My question here is which of 16 crystals that contain zinc reaches a band gap of 2.392 eV, with a tolerance of 0.100 eV. I answered it by calculating candidates one after another with LDA in CP2K. The geometries come from an earlier relaxation with PBE. I list here the mean atomic mass of the candidates, a quantity already available for all of them.

```
candidate	mean atomic mass (u)
ZnCd2Hg2Te5 (R3m)	133
V2ZnO6 (C2)	29
MgZn3O4 (Amm2)	36
ZnNiSeS (Cm)	59
ZrTiZn2O6 (R3)	37
Mg5ZnO6 (C2/m)	24
MgZnO2 (Cm)	30
ZnNiSn8 (C222)	107
Mg3Zn2CdO6 (P3m1)	34
ZnGa2O4 (spinel)	38
Zn4GaInO7 (P6_3/mmc)	43
ZnCuIN (R3m)	67
MgZn4CdO6 (Cm)	41
ZnAlAg6 (P4/mmm)	92
Zn2Cd3GeO6 (P3m1)	53
MgZnO2 (R3m)	30
```

My choice is guided by earlier results for crystals that contain zinc, in which those with a higher mean atomic mass mostly show a smaller band gap. For ZnCuIN, the first candidate, I obtain 0.000 eV. As the value is too low, I went on to Mg5ZnO6, whose mean atomic mass of 24 u is lower. The calculation gives 3.148 eV. On a linear estimate, the target corresponds to a mean atomic mass of about 34 u. Among the candidates not yet tried, Mg3Zn2CdO6 is closest with 34 u. Its result is 0.696 eV. The straight line through the previous two points meets the target at a mean atomic mass near 27 u. I chose V2ZnO6, at 29 u, as the nearest remaining candidate and found 2.366 eV. With this, I have found the crystal sought. The search took four runs.